Using PBE in VASP 6.6.1, we looked for the biaxial strain in the (0001) plane at which the mean nearest-neighbour distance of PdPtSi (P-62m) comes to 2.4510 Å, allowing a deviation of 0.0010 Å. The available runs are restricted to -1.5, -1, -0.5 and 0 %, and intermediate settings were not computed.

At 0 %, the starting point, the result is 2.4583 Å.

So far the result is too high. Because stretching a crystal usually moves its atoms apart, the search continued with -1 % and obtained 2.4430 Å.

From a straight line through the two latest points, the target should lie at about -0.48 %. The closest setting, -0.5 %, gives 2.4506 Å.

The result falls within the tolerance, so no further runs are needed. In total the search took three runs.

All of these runs are collected in the following table in the order in which they were carried out.

| strain (%) | mean nearest-neighbour distance (Å) |
|---|---|
| 0 | 2.4583 |
| -1 | 2.4430 |
| -0.5 | 2.4506 |